This section shows how the strain along [001] under uniaxial stress needed for a uniaxial stress of −7.77 GPa in TaW2 (Fmmm) can be found by calculation. We accept a deviation of 0.70 GPa and use MACE-MPA-0 in MACE 0.3.16. It should be kept in mind that runs are possible at -2.4, -1.2, +1.2 and +2.4 % and at no other settings.

At +1.2 %, the calculated value is 3.45 GPa.

Our result is too high, and we use what is known to decide the next step. As more stretching needs more tensile stress, the appropriate setting is −2.4 %. With it we obtain −7.31 GPa. The result meets the target of −7.77 GPa within the tolerance, and no further runs are needed.